### Selecting from crystals of space group I4_1/amd by target maximum zone-centre phonon frequency without LO shift

Calculations with PET-OMat-S in UPET are run on one candidate at a time to find which of 12 crystals of space group I4_1/amd has a maximum zone-centre phonon frequency without LO shift of 162 cm⁻¹, within 20 cm⁻¹. Earlier calculations supply the mean nearest-neighbour distance for the candidates, tabulated here.

\begin{tabular}{lr}
\hline
candidate & mean nearest-neighbour distance (Å) \\
\hline
Ti2N & 2.055 \\
Si & 2.482 \\
CuRhO2 & 2.088 \\
YGaN2 & 2.066 \\
NaGdO2 & 2.342 \\
Ge & 2.656 \\
SrAg2S2 & 2.511 \\
LuVO4 & 1.823 \\
Co3Ni2Pt & 2.500 \\
Sn & 3.094 \\
Cr2P & 2.324 \\
YAlN2 & 2.048 \\
\hline
\end{tabular}

Earlier results suggest that, within crystals of space group I4_1/amd, the maximum zone-centre phonon frequency without LO shift is mostly lower where the mean nearest-neighbour distance is larger. This informs the next choice.

1. The search starts with Sn, which gives 114 cm⁻¹.
2. Below target. Next is Ge, whose mean nearest-neighbour distance is smaller, at 2.656 Å. It returns 161 cm⁻¹.

That matches the target of 162 cm⁻¹ within the tolerance, so this is the crystal looked for, found after two runs.